Question: at which share of Pb replaced by Ag does the volume per atom of Pb (bcc) reach 26.73 Å³, within 0.70 Å³? We answer it with calculations using EAM in LAMMPS. The available settings are 0, 25, 50, 75 and 100 %. There are no runs at any other setting.

First run, at 50 %: 23.15 Å³. 100 % next, since the result is too low and a single run shows no direction. It gives 17.67 Å³. Draw a straight line through the last two points: it hits the target near 17 %. We take 25 %, the closest setting, and get 26.98 Å³. So 25 % is the answer, with 26.98 Å³. We needed three runs.